Calculations with OFR2, run in VASP 6.6.1, were set up to find the share of Bi replaced by Sb at which the mean nearest-neighbour distance of InBi (P4/nmm) reached 3.0125 Å, give or take 0.0050 Å. Only a fixed set of settings was available for the simulations: 0, 25, 50, 75 and 100 %.

A first calculation at 25 % yielded 3.0302 Å. The first value was too high. Without knowing which way to move, we ran a second calculation at 75 %, which gave 2.9932 Å. A straight line through the last two runs reached the target at about 49 %. The nearest available setting was 50 %, which gave 3.0152 Å. The value was within the tolerance of the target, which ended the search after three runs.